Dependence of the volume per atom of FeNi (P4/mmm) on strain along [001] under uniaxial stress

The aim was to find the strain along [001] under uniaxial stress for which the volume per atom of FeNi (P4/mmm) equals 11.159 Å³ within 0.009 Å³. All runs used r2SCAN-L in VASP. Calculations are available only at the following settings: -2.4, -1.2, 0, +1.2 and +2.4 %.

An initial calculation at -1.2 % yields 11.108 Å³. Because stretching a crystal usually gives it more volume, a value that is too low indicates on which side the target lies. The next run was therefore made at +1.2 % and yielded 11.201 Å³. From a linear estimate based on the last two runs, the target should be reached near +0.1 %. The run at 0 %, the nearest available setting, gives 11.153 Å³. With the target of 11.159 Å³ reproduced within the tolerance, the search is complete.

The calculations described above are listed in the following table in the order in which they were performed.

```
strain (%)  volume per atom (Å³)
-1.2                      11.108
1.2                       11.201
0                         11.153
```